ZnCd3Te2Se2 (Pm): volume per atom against biaxial strain in the (001) plane

ZnCd3Te2Se2 (Pm): vary biaxial strain in the (001) plane until the volume per atom is 29.15 Å³ (tolerance 0.03 Å³). Calculated with PBEsol using VASP 6.6.1. Runs are available only at -2.25, -1.5, -0.75 and 0 %.

The first calculation, at −2.25 %, gives 28.92 Å³.

Value so far is too low. Since stretching a crystal usually gives it more volume, the next setting is −1.5 %, which gives 29.14 Å³.

The result is close enough to 29.15 Å³. Search ends.